The Debye temperature should be 211 K, within 4 K. Candidates: 8 crystals that contain selenium, calculated in turn with PBEsol+D3(BJ) in GPAW 26.7.0.

From earlier calculations, the volume per atom of each candidate is known:

| candidate | structure | volume per atom (Å³) |
|---|---|---|
| Cd2SeS | P-4m2 | 25.5 |
| Hg2SeS | P-4m2 | 26.5 |
| Li2Ga2TeSe3 | C2 | 23.6 |
| ZnCd3Se4 | P-43m | 25.7 |
| Zn4SeS3 | P-43m | 19.4 |
| BeCdSeS | P3m1 | 19.8 |
| MgZnSe2 | P-6m2 | 22.3 |
| GaInSe2 | P4/mmm | 21.5 |

In earlier results for crystals that contain selenium, volume per atom and Debye temperature mostly move in opposite directions: a larger volume per atom goes with a lower Debye temperature. The next candidate is chosen on that basis.

BeCdSeS is calculated first and gives 288 K. Too high. Li2Ga2TeSe3, whose volume per atom is 23.6 Å³, is larger in volume per atom and gives 213 K. This crystal is the one that was looked for, and the search ends.